Finding the pressure that gives GaInO3 (R-3) the wanted lattice parameter a

Here the target is a lattice parameter a of 5.2432 Å for GaInO3 (R-3), within 0.0050 Å, and the quantity we vary is the pressure. Calculations are done with PBEsol in SIESTA. Keep in mind that calculations are available only at 0, 4, 8 and 16 GPa, so the answer has to be one of these settings.

A first run at 4 GPa gives 5.2541 Å. So far the result is too high. Recall that pressure usually shortens the lattice parameters. Following that, we try 16 GPa next and obtain 5.1811 Å.

The results at 4 GPa and 16 GPa lie on either side of the target. A run at 8 GPa, between the two, gives 5.2278 Å. No setting meets the tolerance. The target of 5.2432 Å lies between the results for 4 GPa and 8 GPa, which are neighbouring settings, but neither result is close enough. The closer of the two is 4 GPa, with 5.2541 Å. A straight line between the two results reaches 5.2432 Å at about 5.7 GPa.